### Screening crystals of three elements for a target band gap

The question is which of 8 crystals of three elements reaches a band gap of 1.4 eV within 0.1 eV. Calculations with LDA+U in Elk 10.4.9 address one candidate at a time. Geometry relaxation was done separately, with PBE+D3(BJ). Candidates, with mean atomic mass as already known:

| candidate | mean atomic mass (u) |
|---|---|
| Li2ICl (P4mm) | 44 |
| HfSnS4 (P-3m1) | 71 |
| Ag2ICl (P4mm) | 95 |
| ZrHfS4 (P-3m1) | 66 |
| CuAgBr2 (P-4m2) | 83 |
| Cu2ICl (P4mm) | 72 |
| CuAgCl2 (P-4m2) | 61 |
| Au2ICl (P4mm) | 139 |

Guide for the choice: in earlier results on crystals of three elements, those with a higher mean atomic mass mostly had a smaller band gap. Ag2ICl is calculated first: 1.0 eV. Below target. CuAgBr2, whose mean atomic mass is lower at 83 u, gives 1.0 eV. That is too low. Next comes a crystal with a lower mean atomic mass: Cu2ICl, at 72 u. It gives 1.4 eV. With a target of 1.4 eV, this crystal meets the criterion, and no further crystals are needed.